We seek the share of Rb replaced by K that brings the mean nearest-neighbour distance of Rb3Bi (Fm-3m) to 3.897 Å. The tolerance is 0.009 Å. Calculations use r2SCAN in VASP. Calculations are available only at 0, 33.3, 66.7 and 100 %.

Run one uses 66.7 % and gives 3.763 Å. The value lies below the target. A second run, at 0 %, gives 3.899 Å and shows the direction. The tolerance is met, and the search ends here.